Oxygen-doped crystals with a chosen change in volume per atom

The aim is to find, among 15 oxygen-doped crystals, a crystal whose change in volume per atom is 1.00 %, to within 0.10 %. Candidates are calculated one after the other using PBE in Quantum ESPRESSO.

Here are the candidates together with their distance to the site's neighbours, as found in earlier calculations.

| candidate | crystal structure | defect | mean distance to neighbours (Å) |
|---|---|---|---|
| SiGe5N8 | Pm | O-doped, cell of 28 atoms | 1.924 |
| YScGaN3 | P3m1 | O-doped, −3% biaxial strain in the (0001) plane, cell of 24 atoms | 2.319 |
| Na5C3N6 | Im-3m | O-doped, cell of 28 atoms | 1.265 |
| Ca3PbF8 | Cmmm | O-doped, cell of 24 atoms | 2.662 |
| WN | WC type | O-doped, +1.2% biaxial strain in the (0001) plane, cell of 36 atoms | 2.346 |
| Zr3Sn3N8 | R-3m | O-doped, cell of 28 atoms | 2.258 |
| AlGa2AsP2 | Imm2 | O-doped, cell of 30 atoms | 2.266 |
| ZrTiN | Cmmm | O-doped, cell of 24 atoms | 2.174 |
| GaAl3N4 | Pm | O-doped, cell of 32 atoms | 2.027 |
| Sc2InN3 | P-3m1 | O-doped, cell of 24 atoms | 2.343 |
| Ti2NbN3 | P-3m1 | O-doped, cell of 24 atoms | 2.229 |
| Ca3BN3 | P4/mmm | O-doped, cell of 28 atoms | 1.331 |
| Ge2SiN4 | P2_1/m | O-doped, cell of 28 atoms | 1.889 |
| Sr2BrN | R-3m | O-doped, cell of 28 atoms | 2.676 |
| Hf3Si3N8 | R-3m | O-doped, cell of 28 atoms | 2.111 |

The choice here is guided by earlier results for oxygen-doped crystals, where a larger distance to the site's neighbours has mostly come with a smaller change in volume per atom.

Starting with O-doped Ge2SiN4, the calculation gives 1.69 %. To bring the value down, a crystal with a larger distance to the site's neighbours is needed. O-doped ZrTiN, with a distance to the site's neighbours of 2.174 Å, gives 0.00 %. A linear estimate from the last two results points to a distance to the site's neighbours of about 2.005 Å. O-doped GaAl3N4, at 2.027 Å, is the nearest of those left, and its result is 1.06 %. That is close enough to 1.00 %, which makes this the crystal the search was after.